This search addresses the pressure at which Na2HgO2 (I4/mmm) attains a band gap of 1.483 eV (tolerance 0.020 eV), using FLEUR MaX-R8.1 at the PBEsol level. No settings other than 0, 2.5, 5 and 7.5 GPa were available for the calculations.

At 2.5 GPa, a value of 1.595 eV is obtained. Being too high, this value is followed by a second run at 7.5 GPa, which is needed to determine the direction of change and gives 1.384 eV.

A straight line through the last two runs reaches the target at about 5.2 GPa. The nearest available setting, 5 GPa, gives 1.483 eV. The target of 1.483 eV is thus met within the tolerance, and no further runs were required.

Every run is reported in the table below in the order in which it was made.

| pressure (GPa) | band gap (eV) |
|---|---|
| 2.5 | 1.595 |
| 7.5 | 1.384 |
| 5 | 1.483 |